The search seeks, among 10 crystals of space group C2/m that contain germanium, one with a minimum direct gap of 0.393 eV to within 0.070 eV, calculating each candidate in turn with LDA in CP2K.

Each candidate's mean atomic mass, known in advance, is given below.

<table>
<tr><th>candidate</th><th>mean atomic mass (u)</th></tr>
<tr><td>Ga4GeO8</td><td>36.9</td></tr>
<tr><td>GeSnBi4Te8</td><td>146.3</td></tr>
<tr><td>Si5Ge</td><td>35.5</td></tr>
<tr><td>Ge3SnO8</td><td>38.7</td></tr>
<tr><td>SiGe4</td><td>63.7</td></tr>
<tr><td>ZnGe2O3</td><td>43.1</td></tr>
<tr><td>Ge3PbO8</td><td>46.1</td></tr>
<tr><td>Zn3SiGe2N6</td><td>37.8</td></tr>
<tr><td>Cd3SiGe2N6</td><td>49.6</td></tr>
<tr><td>SiGe7</td><td>67.1</td></tr>
</table>

Among crystals of space group C2/m that contain germanium, a higher mean atomic mass has mostly gone with a smaller minimum direct gap in earlier results. The choice of candidates follows this rule.

The first calculation, of GeSnBi4Te8, yields 0.289 eV. To raise the result, SiGe7, with a lower mean atomic mass of 67.1 u, is calculated next: 0.360 eV. SiGe7 gives 0.360 eV, meeting the target after two runs.